In this exercise, the biaxial strain in the (0001) plane is varied until the minimum direct gap of GaS (P6_3/mmc) lies within 0.080 eV of 2.044 eV. The minimum direct gap is calculated with r2SCAN+D3(BJ) in the unnamed plane-wave code. You may choose from -1.5, 0, +1.5 and +3 %, and no other settings are possible.

The first run, at 0 %, gives 2.274 eV.

Next, to find out which way to move from a value that is too high, we run at +3 %: 1.532 eV.

Next, a linear estimate from the last two runs gives about +0.9 %, so the run is made at +1.5 %. It gives 1.892 eV.

In the end, neither 0 % nor +1.5 % gives a result within the tolerance, although 2.044 eV lies between their results and the two settings are neighbours. The closer one is +1.5 %, at 1.892 eV. A straight line through both results hits the target near +0.9 %.